## Searching crystals of space group Pnma for a target minimum direct gap

Which of these 11 crystals of space group Pnma comes to a minimum direct gap of 1.434 eV, within 0.100 eV? Each is calculated in turn with LDA using VASP 6.6.1. The structures used here had first been relaxed with PBE. Below, the mean atomic mass is listed for each candidate. These values are already known.

```
candidate  mean atomic mass (u)
SnS                          75
PbAs2S4                      69
NaCdAsO4                     39
BaZrS3                       65
Ga2SiO5                      31
HfSO5                        42
La2O3                        65
NaCaAsO4                     29
BiSeI                       138
BiSeCl                      108
CsAlH4                       27
```

The choice of candidate follows a pattern seen earlier for crystals of space group Pnma. Where the mean atomic mass is higher, the minimum direct gap is mostly smaller.

1. The calculation for CsAlH4, the first candidate, gives 4.668 eV.
2. The result is above the target. We turn to BiSeCl, whose mean atomic mass is higher at 108 u, and obtain 1.484 eV.

The search stops here, since this crystal meets the requirement. It took two runs.